The question is which strain along [11-20] under uniaxial stress gives WN (WC type) a volume per atom of 9.90 Å³, allowing 0.01 Å³. It is settled by MACE-MPA-0 calculations in MACE. The data cover the settings -1.5, -0.75, 0, +0.75 and +1.5 % and no others.

A first calculation at 0 % returns 9.84 Å³.

It is known that stretching a crystal usually gives it more volume. With the current value too low, the next run uses +0.75 % and yields 9.86 Å³.

The last two runs, joined by a straight line, point to roughly +2.25 %. +1.5 % is the closest setting available and yields 9.89 Å³.

Here the result is close enough to 9.90 Å³ to fall within the tolerance, which ends the search.